A step-by-step screen of crystals of space group P4/mmm for a wanted formation energy

This search asks which of 10 crystals of space group P4/mmm reaches a formation energy of -2.4798 eV/atom, with a tolerance of 0.1000 eV/atom. The calculations use r2SCAN in VASP and treat the candidates one by one. The table below lists the mean nearest-neighbour distance of all candidates, taken from calculations done earlier.

| candidate | mean nearest-neighbour distance (Å) |
|---|---|
| Sr2NbFeO6 | 2.1089 |
| Ca2VInO6 | 2.0741 |
| YPbPS | 2.9005 |
| In6Pt | 2.9223 |
| HfTi3Nb2N6 | 2.1236 |
| HfAl2PbO6 | 1.9787 |
| LaGaBi2Br3 | 2.9844 |
| Ba2YTaO6 | 2.2166 |
| ZnNiCu2 | 2.5101 |
| FePd3 | 2.6595 |

To choose among the candidates, we rely on earlier results for crystals of space group P4/mmm. In those, a larger mean nearest-neighbour distance has mostly been accompanied by a higher formation energy.

A first calculation for HfAl2PbO6 gives -2.7950 eV/atom. This is too low, so we next try a crystal with a larger mean nearest-neighbour distance: Ca2VInO6, whose mean nearest-neighbour distance is 2.0741 Å. It gives -2.5189 eV/atom. Since this result falls within the tolerance, we have found the crystal that matches -2.4798 eV/atom, after two runs.